Goal: a volume per atom of 22.692 Å³ (within 0.090 Å³) for AlAs (wurtzite), to be reached by adjusting the biaxial strain in the (0001) plane. All runs used GFN1-xTB in tblite 0.8.0. The runs were limited to -3, -1.5, 0, +1.5 and +3 %. No other settings were possible.

The first run, at -3 %, gave 20.770 Å³. Since the value was too low and stretching a crystal usually gives it more volume, the setting was moved to 0 %. That run gave 21.690 Å³. Fitting a straight line to the last two runs gave about +3.3 %. The closest setting on hand, +3 %, was run next and gave 22.651 Å³. This result was close enough to the target of 22.692 Å³, within the tolerance, and the search was finished.

The table below records every run, in the order in which it was carried out.

```
strain (%)	volume per atom (Å³)
-3	20.770
0	21.690
3	22.651
```